### Looking through crystals that contain aluminium for a target value of estimated Vickers hardness

Goal: among 11 crystals that contain aluminium, find one with an estimated Vickers hardness of 5.98 GPa (tolerance 0.50 GPa). Each candidate is calculated separately in Quantum ESPRESSO 7.5 at the PBEsol level.

Listed here: mean nearest-neighbour distance for every candidate, taken from earlier calculations.

```
candidate    structure  mean nearest-neighbour distance (Å)
AlBN2              R3m                                1.642
GaAlAs2            R3m                                2.454
Al2GaN3           P3m1                                1.901
AlBP2              R3m                                2.076
AlBAs2             R3m                                2.176
Al2GaP2N          Imm2                                2.164
AlGaSbAs           R3m                                2.507
Al3Ga2As3P2        R3m                                2.403
AlGaSbP           P3m1                                2.437
Al2GaAsP2        I-4m2                                2.383
Al4As3N          P-43m                                2.161
```

For crystals that contain aluminium, earlier results link a larger mean nearest-neighbour distance with a lower estimated Vickers hardness in most cases. Candidates are picked with this in mind. For AlBAs2, taken first, the estimated Vickers hardness is 9.04 GPa. Since the value is too high, a crystal with a larger mean nearest-neighbour distance is chosen next. This is Al3Ga2As3P2, with 2.403 Å, and it gives 6.62 GPa. Drawing a straight line through the two latest points gives a mean nearest-neighbour distance of roughly 2.463 Å. GaAlAs2, with 2.454 Å, is nearest and yields 6.23 GPa. GaAlAs2 meets the target with 6.23 GPa, after three runs.